# Locating the pressure that yields a desired band gap for Al5GaAs3P3 (P3m1)

Using VASP with r2SCAN, we search for the pressure that brings the band gap of Al5GaAs3P3 (P3m1) to 1.65 eV within 0.01 eV. Calculations are available only at 0, 1, 2 and 4 GPa.

We start at 0 GPa and obtain 1.67 eV. The first run used a setting at one end of the available range and gave a value above the target, so only settings on one side remain. The next run, at 2 GPa, gives 1.63 eV. Linear estimation from the two latest runs gives about 1.0 GPa. The nearest available setting is 1 GPa, which returns 1.65 eV. This value falls inside the tolerance, which concludes the search.